The goal is to find which of 9 crystals that contain indium has a band gap of 1.1 eV, within 0.1 eV. The band gap is calculated with PBEsol in Quantum ESPRESSO, one candidate at a time.

We begin with known values. The following table gives the formation energy of each candidate from earlier calculations.

```
candidate     structure  formation energy (eV/atom)
Sc4InN5            I4/m                     -1.6287
AlIn2BP4             Cm                     -0.1121
ScInBiN3           I4mm                     -0.2772
Al4InN5            R-3m                     -0.9855
Ga2InP3          Cmc2_1                     -0.3159
InSn          CsCl type                      0.0106
In4CdP4S            R3m                     -0.2862
InNiAu             P3m1                     -0.0654
Cs2AlInBrCl5       I4mm                     -1.6354
```

Earlier results for crystals that contain indium show a trend. Those with a higher formation energy mostly have a smaller band gap. We use this to guide the choice.

The first candidate is InNiAu. Its band gap comes out as 0.0 eV. The result falls short of the target. The next crystal needs a lower formation energy. Al4InN5 fits this with -0.9855 eV/atom. Its result is 2.8 eV. A linear estimate from the last two results gives a formation energy of about -0.4269 eV/atom. The closest remaining candidate is Ga2InP3, at -0.3159 eV/atom. Its result is 1.1 eV. This crystal meets the target. No further candidates need to be checked.